Which of 10 films that contain manganese has a net spin moment per atom of 1.7 μB, within 0.1 μB? The net spin moment per atom is calculated with PBE in SIESTA 5.4.2, one candidate at a time. Geometries come from an earlier relaxation with PBEsol.

Earlier calculations give the following densities of states near the Fermi level for the candidates.

| candidate | crystal structure | film | DOS within 0.2 eV of the Fermi level (states/eV per atom) |
|---|---|---|---|
| MnCoS2(10-10) | P-3m1 | 8.5 Å | 0.6 |
| MnFe2Ni3(001) | P2/m | 18.2 Å | 0.9 |
| NaMnH4(010) | Cmmm | 10.2 Å | 0.2 |
| MnCoNiPt(110) | Pmm2 | 6.4 Å | 1.0 |
| BaMn2P2(101) | – | 11 Å, P at the surface | 0.7 |
| MnPtSb2(11-20) | – | 8 Å, Pt at the surface | 0.6 |
| MnAl2ReSn2(001) | P-4m2 | 18.3 Å | 0.4 |
| Mn2SiGe(100) | P2_1 | 13.7 Å | 0.6 |
| CaMn2P2(11-20) | P-3m1 | 5.6 Å | 0.6 |
| CaMn2Ge2(100) | I4/mmm | 3.9 Å | 0.7 |

Guide for the choice: in earlier results for films that contain manganese, the net spin moment per atom was mostly larger where the density of states near the Fermi level was higher. MnAl2ReSn2(001) comes first and gives 0.5 μB. Too low, so next comes a crystal with a higher density of states near the Fermi level: MnCoNiPt(110), at 1.0 states/eV per atom. It gives 1.7 μB. This is the crystal that was looked for. Total: two runs.